Which of these 10 films with (110) faces has an ionisation energy of 6.1 eV, to within 0.1 eV? We find out by calculating candidates one after another with LDA in VASP 6.6.1. Structural relaxation was done separately and earlier, with r2SCAN. For each candidate, the band gap from earlier calculations is listed below.

\begin{tabular}{lrrr}
\hline
candidate & crystal structure & film & band gap (eV) \\
\hline
MgZnO2(110) & P4/mmm & 8.5 Å & 1.28 \\
ThSiO4(110) & I4\_1/amd & 10.1 Å & 4.12 \\
SnPbTe2(110) & P4/mmm & 12.7 Å & 0.72 \\
InCuSe2(110) & I-42d & 6.1 Å & 0.72 \\
Li2VO2F(110) & C2/m & 7.9 Å & 0.44 \\
KCl(110) & CsCl type & 10.6 Å & 4.13 \\
AlGa2As3(110) & Cmc2\_1 & 11.8 Å & 1.21 \\
NbBiO4(110) & Cmc2\_1 & 11.3 Å & 2.54 \\
BeSe(110) & zinc blende & 14.6 Å & 2.24 \\
GaAs(110) & zinc blende & 4.0 Å & 1.48 \\
\hline
\end{tabular}

Earlier results for films with (110) faces show that a larger band gap mostly goes with a higher ionisation energy. We use that to guide the choice.

1. First up is GaAs(110), with an ionisation energy of 5.4 eV.
2. Below target, so on to BeSe(110), where the band gap is larger (2.24 eV). It gives 6.1 eV.

That matches the target of 6.1 eV, and the search ends with this crystal.